Which of 12 crystals that contain titanium has an elastic constant C11 of 258 GPa, within 10 GPa? The elastic constant C11 is calculated with LDA in Quantum ESPRESSO 7.5 for one candidate at a time. The volume per atom of the candidates, as obtained in earlier calculations, is summarised in the following table.

| candidate | volume per atom (Å³) |
|---|---|
| Hf2TiC3 (P-3m1) | 11.25 |
| TiRe (CsCl type) | 14.31 |
| HfTi2C3 (I4/mmm) | 10.54 |
| Ti2CN (P4/mmm) | 9.36 |
| Ti3CdC (Pm-3m) | 14.28 |
| TiInAg2 (Heusler) | 16.89 |
| TiSnO3 (cubic perovskite) | 11.53 |
| Ti2VC3 (I4/mmm) | 9.28 |
| Ti4C3N (Pm-3m) | 9.51 |
| TiIr3 (Cu3Au type) | 13.82 |
| TiAs (rock salt) | 16.40 |
| TiSi4C5 (R3m) | 10.60 |

For crystals that contain titanium, earlier results indicate that the volume per atom and the elastic constant C11 mostly move in opposite directions: a larger volume per atom tends to accompany a smaller value of elastic constant C11. The choice of candidates follows this.

The calculation for TiIr3, taken first, yields 511 GPa. Because the result is too high, TiAs is calculated next. Its volume per atom of 16.40 Å³ is larger, and it yields 331 GPa. To bring the value down, the next candidate is TiInAg2, with a larger volume per atom of 16.89 Å³. Its result is 138 GPa. No untried candidate has a volume per atom between 16.40 Å³ and 16.89 Å³, which is the range that the guiding rule and the results so far indicate for the wanted crystal. The search therefore stops at this point. Its closest result was the value of 331 GPa for TiAs.